We searched for the pressure that gave BaO (rock salt) a band gap of 1.55 eV, within 0.02 eV. The calculations used LDA in FLEUR. A prior relaxation with r2SCAN supplied the crystal structures. The answer had to come from runs at 0, 2, 4 and 8 GPa. Those were the only settings allowed.

The first run was at 0 GPa. It gave 1.91 eV. The first run sat at the edge of the available settings, and its value came out too high. That left one side to search. 4 GPa came next and gave 1.73 eV. Fitting a straight line to the last two points gave about 8.0 GPa. At 8 GPa, the nearest available setting, the value was 1.56 eV. This lay within the tolerance of the target, so we stopped.